## Finding the thickness of a film with (110) faces that gives InN (zinc blende) a chosen electron affinity

In this part I wanted to find out at which thickness of a film with (110) faces the electron affinity of InN (zinc blende) reaches 4.369 eV, within 0.030 eV. To answer this I ran calculations with PBEsol in GPAW. Only 3.5, 7, 10.6 and 14.1 Å could be used as settings in my runs.

The first calculation was at 7 Å, and the result was 4.706 eV. The value was above the target, but with only one run I did not know in which direction to change the setting. I therefore tried 14.1 Å next and got 4.941 eV. The last step went the wrong way, so I went to 3.5 Å on the other side. This gave 4.355 eV. That is close enough to the target of 4.369 eV, and the search ended after three runs.